Finding the share of Sb replaced by As that gives Al2InB3Sb6 (Cm) a target mean nearest-neighbour distance

Calculations with PET-OMat-S in UPET are used to find out at which share of Sb replaced by As the mean nearest-neighbour distance of Al2InB3Sb6 (Cm) equals 2.3376 Å, to within 0.0100 Å. Calculations are possible at 0, 16.7, 50, 83.3 and 100 %. Settings in between these values are not covered.

The starting point is 0 %, and the result there is 2.4215 Å.

Because the first run was made at an extreme setting and came out too high, every remaining choice lies on one side of it. The workflow therefore moves to 16.7 %, and this run returns 2.3359 Å.

This value matches 2.3376 Å within the tolerance, which ends the search.